Among 11 films with (110) faces, a crystal with a minimum direct gap of 0.7 eV, within 0.1 eV, was sought. Candidates were calculated one after another using r2SCAN+rVV10 in the unnamed code. For each candidate, mean nearest-neighbour distance was available from earlier calculations and is shown here.

| candidate | crystal structure | film | mean nearest-neighbour distance (Å) |
|---|---|---|---|
| AlN(110) | zinc blende | 9.3 Å | 1.8400 |
| ScInN2(110) | P4/mmm | 11.4 Å | 2.2388 |
| PbSe(110) | rock salt | 11.0 Å | 2.9558 |
| SiGeO4(110) | I4_1md | 4.3 Å | 1.7313 |
| TiO2(110) | rutile | 12.9 Å | 1.8636 |
| HgZnTe2(110) | I-42d | 11.1 Å | 2.6500 |
| LaNiBi(110) | half-Heusler | 4.7 Å | 2.4950 |
| MgZnTe2(110) | I-42d | 6.7 Å | 2.6252 |
| SrGeF6(110) | Fm-3m | 8.9 Å | 1.8650 |
| InAgS2(110) | Pna2_1 | 10.6 Å | 2.4191 |
| Ti3Pb2O8(110) | C2/m | 16.0 Å | 1.9570 |

The choice was guided by earlier results for films with (110) faces: in most of them, a larger mean nearest-neighbour distance came with a smaller minimum direct gap. Starting with InAgS2(110), the result was 1.1 eV. The result was above the target, so the next candidate had a larger mean nearest-neighbour distance. This was LaNiBi(110) (2.4950 Å), which gave 0.7 eV. This crystal was within the tolerance of the target, and the search ended after two runs.